Among 13 crystals that contain gallium, the search looks for one with an effective hole mass of 0.66 mₑ, within 0.02 mₑ. Each candidate is calculated separately with PBEsol in SIESTA.

Earlier calculations provide the minimum direct gap for the candidates as follows.

| candidate | structure | minimum direct gap (eV) |
|---|---|---|
| Ga5In2P7 | R3m | 1.060 |
| GaB2As2P | P3m1 | 1.373 |
| ScAl2GaN4 | I-4 | 3.334 |
| Al2GaN3 | Cm | 3.337 |
| NaGaS2 | I4/mcm | 2.493 |
| Ga2CdS4 | spinel | 1.719 |
| Al2Ga3As5 | I-4m2 | 0.961 |
| Ga2InP3 | P3m1 | 0.957 |
| Al2Ga4AsP5 | Pmm2 | 1.528 |
| GaB2P3 | I-4m2 | 0.432 |
| AlGaHgSe4 | I-4 | 1.513 |
| LiGaS2 | I-42d | 2.958 |
| GaInHgS4 | Aem2 | 0.976 |

The choice of candidate follows a trend from earlier results for crystals that contain gallium: where the minimum direct gap is larger, the effective hole mass is mostly larger as well.

Calculation of Ga2InP3 comes first and gives 0.19 mₑ.

Too low. The next candidate, Ga2CdS4, has a larger minimum direct gap of 1.719 eV and gives 0.67 mₑ.

This crystal is the one that was looked for, and the search ends after two runs.